Search over biaxial strain in the (100) plane for the in-plane stress of Mg2GeSnO6 (Cm)

Mg2GeSnO6 (Cm), in-plane stress. Want 2.88 GPa, within 0.30 GPa. Will scan biaxial strain in the (100) plane. Rigid-ion Morse calculations in LAMMPS 22 Jul 2025. Settings are limited to -1.6, -0.8, +0.8 and +1.6 %. Other values cannot be run.

Started at -1.6 %. Result: -3.33 GPa.

The result is too low. From physics, more stretching needs more tensile stress. So the search goes to +0.8 %. It gives 1.52 GPa.

A line through the last two points hits the target near +1.47 %. Closest option is +1.6 %. Got 2.94 GPa.

This is within the tolerance of the target. The search ends.

The runs above, listed in order:

| strain (%) | in-plane stress (GPa) |
|---|---|
| -1.6 | -3.33 |
| 0.8 | 1.52 |
| 1.6 | 2.94 |